### Finding the biaxial strain in the (010) plane that gives Si (C2/m) the maximum zone-centre phonon frequency without LO shift we want

For Si (C2/m), we look for the biaxial strain in the (010) plane that brings the maximum zone-centre phonon frequency without LO shift to 571.8 cm⁻¹, within 2.0 cm⁻¹. Each run uses Stillinger-Weber in LAMMPS. Here the calculations cover 0, +1.2, +2.4 and +3.6 % and no other settings.

At 0 %, our first calculation gives 594.3 cm⁻¹. Starting at an end of the range, we get a value that is too high. That leaves one direction to search in. +1.2 % comes next and gives 586.8 cm⁻¹. A straight line through the last two runs hits the target at about +3.6 %. The nearest setting we can use is +3.6 %, and it gives 568.1 cm⁻¹. With the target trapped between +1.2 % and +3.6 %, we run +2.4 % next, which gives 577.8 cm⁻¹. The target of 571.8 cm⁻¹ falls between the results for +2.4 % and +3.6 %, two neighbouring settings, but neither result lands within the tolerance. The closer one is +3.6 %, at 568.1 cm⁻¹. If we draw a straight line between the two results, it reaches 571.8 cm⁻¹ at about +3.1 %.